## Tuning the volume per atom of Ba2LaNbO6 (C2/m) by strain along [010] under uniaxial stress

The target is a volume per atom of 15.830 Å³ for Ba2LaNbO6 (C2/m), to within 0.010 Å³. The setting varied is strain along [010] under uniaxial stress, and each run uses PBEsol in VASP. Calculations are available only at the following settings: -1, 0, +1 and +2 %.

The first run, at 0 %, gives 15.799 Å³. At this point the value is too low. From physics, stretching a crystal usually gives it more volume, so +2 % comes next, with a result of 15.935 Å³. The target now lies between the results at 0 % and +2 %, so the next run is at +1 %, between them. It gives 15.867 Å³. No setting meets the target. Neighbouring settings 0 % and +1 % give results on either side of 15.830 Å³, both outside the tolerance. Of the two, 0 % comes closest with 15.799 Å³, and a linear interpolation places the target at about +0.5 %.